We search 8 crystals of space group P6_3/mmc that contain phosphorus for one with a formation energy of -0.77 eV/atom, within 0.02 eV/atom. Each candidate is calculated separately with PET-OMAD-S in UPET.

We already have the volume per atom of every candidate from earlier calculations. The table shows them.

| candidate | volume per atom (Å³) |
|---|---|
| KZnP | 23.7 |
| Li2CuP | 13.1 |
| Nb2PC | 13.3 |
| NbP | 18.9 |
| K5AuP2 | 31.6 |
| CaCuP | 17.8 |
| MoP | 14.1 |
| V2PC | 10.8 |

Among crystals of space group P6_3/mmc that contain phosphorus, volume per atom and formation energy mostly rise together: a larger volume per atom tends to mean a higher formation energy. This guides our choice.

We start with K5AuP2, which gives -0.38 eV/atom. Since the result is too high, the next candidate has a smaller volume per atom: CaCuP, at 17.8 Å³, giving -0.90 eV/atom. From the last two results, a straight line gives about 21.2 Å³ for the volume per atom. We take NbP (18.9 Å³) and get -0.60 eV/atom. Across three runs, the search did not reach its goal. The data and the guiding rule place the wanted volume per atom between 17.8 Å³ and 18.9 Å³. There is no untried candidate in that interval. The nearest value was -0.90 eV/atom, for CaCuP.